### Finding the strain along [010] under uniaxial stress that gives Ge2N2O (Cmc2_1) a chosen volume per atom

Using PET-OMat-S in UPET 0.3.1, we look for the strain along [010] under uniaxial stress that brings the volume per atom of Ge2N2O (Cmc2_1) to 14.45 Å³, within 0.01 Å³. You may choose only among 0, +1, +2 and +3 %, since no other settings can be run.

The first run, at 0 %, gives 14.26 Å³.

We know that stretching a crystal usually gives it more volume. With the current value too low, this points to +2 % as the next setting, which gives 14.45 Å³. This is within the tolerance, so the search ends after two runs.